Among 10 films with (11-20) faces, one was sought with an ionisation energy of 6.275 eV, within 0.050 eV. The PBEsol calculations, run in SIESTA 5.4.2, took one candidate at a time. All crystal structures had been relaxed beforehand using r2SCAN.

For each candidate, the band gap was known from previous calculations. These values are collected in the following table.

```
candidate         crystal structure             film  band gap (eV)
CdHgTeS(11-20)                  R3m            4.4 Å           1.99
SrAlSnH(11-20)                 P3m1            4.5 Å           0.44
CsLuS2(11-20)                  R-3m            4.0 Å           2.87
ZnS(11-20)                 wurtzite            7.7 Å           3.06
BaRu2O6(11-20)                P-31m            5.3 Å           0.39
Cd4Te2SeS(11-20)                R3m            8.8 Å           1.50
Si2Ge3Sn(11-20)                P3m1  4.1 Å, H-capped           2.09
ScInN2(11-20)                  P3m1            8.9 Å           1.28
Sn3TeSeS(11-20)                P3m1            4.2 Å           1.13
Ge3Sn(11-20)                    R3m  6.3 Å, H-capped           1.15
```

The choice of candidates drew on a pattern seen earlier in films with (11-20) faces: where the band gap was larger, the ionisation energy was mostly higher as well. Sn3TeSeS(11-20) was calculated first. Its ionisation energy came to 4.701 eV. The result fell short, so a crystal with a larger band gap came next. ZnS(11-20), at 3.06 eV, gave 6.298 eV. This crystal met the target, and the search ended there.